# Shear strain between [100] and [001] required for a specified mean nearest-neighbour distance in AlBN2 (P-4m2)

Target: a mean nearest-neighbour distance of 1.676 Å for AlBN2 (P-4m2), tolerance 0.001 Å. Variable: shear strain between [100] and [001]. Calculations: PET-MAD-S 1.6+D3(BJ) in UPET. Calculations can be carried out for 0, +1.2, +2.4 and +3.6 % only, and at no other setting.

The search starts at 0 %, which gives 1.687 Å. The first run used an end setting of the range and the result was too high. Only settings on one side remain. The next run uses +1.2 %, which gives 1.682 Å.

From a straight line through the two latest results, the target falls at roughly +2.6 %. The closest available setting is +2.4 %. It yields 1.676 Å. The target of 1.676 Å is met within tolerance, and the search stops here.